The question addressed here is which biaxial strain in the (0001) plane brings the effective electron mass of Ag3AsO3 (R3c) to 1.08 mₑ, to within 0.02 mₑ, and it is answered by a series of AM05 calculations with SIESTA. The crystal structures were taken from an earlier relaxation with PBEsol. Runs are available at -2, -1, 0 and +2 % and at no other setting.

A first calculation at 0 % gives a value of 1.16 mₑ.

Since the value is too high and a single point cannot indicate which way to proceed, a second run at -2 % follows. It gives 1.00 mₑ.

A linear estimate based on the two latest runs puts the target near -1.0 %. Running at -1 %, the nearest available setting, we obtain 1.09 mₑ.

The target of 1.08 mₑ is thus met within the tolerance, which concludes the search.